### CdSiP2 (I-42d): steering its in-plane stress with the biaxial strain in the (001) plane

The task is to find the biaxial strain in the (001) plane at which CdSiP2 (I-42d) has an in-plane stress of −0.801 GPa, within 0.100 GPa. Calculations with MACE-MPA-0, run in MACE 0.3.16, provide the answer. The available runs cover -1.5, -0.75, +0.75 and +1.5 % and nothing in between.

At +0.75 %, the first calculation yields 0.703 GPa. So far the result is too high, and more stretching needs more tensile stress. That points the search toward −1.5 %, where the value becomes −1.514 GPa. The last two results, joined by a straight line, suggest about −0.78 %. At −0.75 %, the nearest setting on offer, the value is −0.745 GPa. This lies close enough to the target to end the search.